# Crystals of space group P3m1 that contain nitrogen screened by volume per atom

The question was which of 11 crystals of space group P3m1 that contain nitrogen had a volume per atom of 11.2 Å³, within 0.2 Å³. It was answered by PET-OMAD-S calculations in UPET 0.3.1, one candidate after another.

Known values of mean atomic mass for the candidates are listed below.

```
candidate   mean atomic mass (u)
Al3In3P2N4                    45
YAlIn2N4                      50
AlGa4SbN6                     43
Nb2WCN2                       68
Al5GaN6                       24
Zr2Ta2CN                      95
Ga2AsN                        57
Al2B2SbN3                     30
Sc2GaN3                       34
GaInAsN                       68
BeSiN2                        16
```

Earlier results for crystals of space group P3m1 that contain nitrogen showed that those with a higher mean atomic mass mostly had a larger volume per atom. This guided the choice of candidates.

First, Ga2AsN was calculated, giving 16.7 Å³. Being too high, this pointed to a crystal with a lower mean atomic mass. The choice was BeSiN2, with 16 u, and it gave 8.4 Å³. A linear estimate from the last two results placed the target near a mean atomic mass of 30 u. The closest remaining candidate was Al2B2SbN3, at 30 u, which gave 11.1 Å³. This crystal met the target of 11.2 Å³ and was therefore the one sought.